This search finds the strain along [11-20] under uniaxial stress for which the density of SiSn (P-3m1) equals 4.559 g/cm³ within 0.005 g/cm³. Calculations: PBEsol, VASP. The available settings are -2, -1, 0, +1 and +2 %. No other settings can be run.

We start at +2 %. The result is 4.488 g/cm³. Because stretching a crystal usually lowers its density, a result that is too low calls for a move toward +1 %. That run gives 4.511 g/cm³. A linear estimate from the last two runs points to about -1.1 %. We run the nearest setting, -1 %, and get 4.561 g/cm³. That matches 4.559 g/cm³ within the tolerance, and the search is done.